## Screening crystals that contain oxygen for a target exciton binding energy

Using VASP 6.6.1 with HSE06+BSE, we calculate the exciton binding energy of 12 crystals that contain oxygen, one at a time, until one reaches 0.84 eV within 0.02 eV. We used structures previously relaxed at the r2SCAN level.

Earlier calculations provide the following refractive indices at 589 nm with excitons for the candidates.

\begin{tabular}{lrr}
\hline
candidate & structure & refractive index at 589 nm, with excitons \\
\hline
SnSiO4 & P312 & 1.7 \\
CaO & rock salt & 2.0 \\
Sr2TaAlO6 & Fm-3m & 2.1 \\
ZrO2 & I4\_1/amd & 2.2 \\
CaMgO2 & Pmmn & 1.9 \\
Ta2O5 & Pmmn & 2.3 \\
GeO2 & P4\_12\_12 & 1.8 \\
BaSrNbAlO6 & F-43m & 2.2 \\
LiAlO2 & I-42d & 1.7 \\
Zr2GeSnO8 & I-4 & 2.2 \\
NaNbO3 & R3c & 2.3 \\
Sc2SiSnO7 & Cm & 2.0 \\
\hline
\end{tabular}

Earlier results for crystals that contain oxygen show that those with a higher refractive index at 589 nm with excitons mostly have a smaller exciton binding energy, which guides our choice among them.

We start with SnSiO4, which gives 0.99 eV. The value is above the target. The next candidate should have a higher refractive index at 589 nm with excitons. CaMgO2 has 1.9, and it gives 0.67 eV. The last two results point, on a straight line, to a refractive index at 589 nm with excitons of about 1.8. The nearest remaining crystal is GeO2, with 1.8, giving 0.85 eV. This is the crystal we were after, which completes the search.